Which biaxial strain in the (0001) plane gives Ti6SeS5 (P-6m2) a density of 4.801 g/cm³, to within 0.009 g/cm³? Runs with PET-OMat-S in UPET settle the question. Only the settings -1.5, -0.75, 0, +0.75 and +1.5 % are available for runs.

You start at +1.5 % and obtain 4.714 g/cm³. The current value is too low. From physics we know that stretching a crystal usually lowers its density, so +0.75 % is the sensible next choice. It yields 4.759 g/cm³. A straight line through the last two runs reaches the target at about +0.05 %. The nearest available setting is 0 %, which gives 4.803 g/cm³. That meets the target within the tolerance. The search ends here, after three runs.